This part looks for a crystal among 10 crystals that contain lithium whose Debye temperature is 107.0 K, with a tolerance of 20.0 K. Candidates are calculated one after the other with PBE, using VASP.

Earlier calculations give the mean nearest-neighbour distance for every candidate, as shown in the following table.

| candidate | structure | mean nearest-neighbour distance (Å) |
|---|---|---|
| Li4Zn3CdP4 | P-43m | 2.50 |
| NaLiBrCl | R3m | 2.74 |
| LiMgP | Pnma | 2.55 |
| LiNbO3 | R3c | 1.92 |
| Li4ZnCd3P4 | P-43m | 2.58 |
| LiIn2Ru | Heusler | 2.82 |
| Li3SbTe4 | P-43m | 2.79 |
| Na3LiI4 | P-43m | 2.92 |
| Li2TaCo3O8 | R-3m | 1.93 |
| LiAl5S8 | F-43m | 2.33 |

For crystals that contain lithium, previous calculations suggest that a larger mean nearest-neighbour distance usually goes together with a smaller value of the Debye temperature. The search made use of this trend.

Starting with LiAl5S8, the Debye temperature comes out as 481.8 K. Since the result is above the target, a crystal with a larger mean nearest-neighbour distance is chosen next. This is Na3LiI4, whose mean nearest-neighbour distance is 2.92 Å, and it gives 88.6 K. This matches the target of 107.0 K within the tolerance, so the search among the crystals ends here.